This part looks for a crystal among 11 crystals that contain sulfur whose volume per atom is 14.982 Å³, with a tolerance of 0.500 Å³. Candidates are calculated one after the other with MACE-MPA-0, using MACE.

Each candidate's mean atomic mass is known in advance and appears in the table below.

| candidate | mean atomic mass (u) |
|---|---|
| SiGeSn2S8 (Imm2) | 49.6 |
| Pd4Se5S3 (R3) | 76.4 |
| AgRuSO (R3m) | 64.2 |
| KBiS2 (R-3m) | 78.0 |
| ZnHgS2 (Pmc2_1) | 82.5 |
| TaRuS4 (P2_1/c) | 68.4 |
| YTlS2 (R-3m) | 89.4 |
| Zn2TeS (P3m1) | 72.6 |
| Mg5ZnS6 (Cmmm) | 31.6 |
| Ge2PbS3 (Immm) | 74.8 |
| MnHgS2 (Cm) | 79.9 |

Earlier results for crystals that contain sulfur show that those with a higher mean atomic mass mostly also have a larger volume per atom. This was used to guide the choice of candidates. The search starts with Pd4Se5S3, which gives 19.386 Å³. The result lies above the target, so AgRuSO is tried next, as its mean atomic mass is lower (64.2 u). It gives 14.049 Å³. A linear estimate points to a mean atomic mass of about 66.3 u. Among the remaining crystals, TaRuS4 is closest (68.4 u). For it, 16.807 Å³ is found. At this point the search has to end. The results so far, read together with the rule we followed, point to a mean atomic mass somewhere between 64.2 u and 68.4 u, but there is no candidate left to try in that interval. Of the three runs, the one for AgRuSO came nearest, giving 14.049 Å³.